**Finding the biaxial strain in the (0001) plane at which SiGe5Sn3C9 (P31m) reaches the wanted band gap**

The question was what biaxial strain in the (0001) plane brings the band gap of SiGe5Sn3C9 (P31m) to 1.21 eV, give or take 0.01 eV. I searched for the answer with PBEsol+D3(BJ) in GPAW. The structures themselves come from an earlier relaxation with PBEsol. Of all the settings, only -2, -1, 0, +1 and +2 % are open to me for runs.

The first calculation was at 0 %. It came out at 1.10 eV.

The result fell short of the target. I needed a second point to find the direction, so I tried +1 %. That gave 1.17 eV.

A linear estimate from the two latest runs gives about +1.6 %. The nearest available setting is +2 %, and there the result was 1.21 eV.

Close enough to the target, so I stopped here.